# Searching over the share of Si replaced by Sn for a target static permittivity in SiC (wurtzite)

For SiC (wurtzite), which share of Si replaced by Sn gives a static permittivity of 11.3, to within 0.1? Calculations with PBEsol, run in VASP, will tell us. Calculations can only be run at the following settings: 0, 16.7, 66.7 and 83.3 %.

A first run at 0 % yields 10.6. At the extreme setting the value is too low. With no setting further out to try, the search has to continue on the opposite side, and 16.7 % is the next candidate. Its result is 11.3. As this falls within the tolerance, we stop the search, having made two runs in total.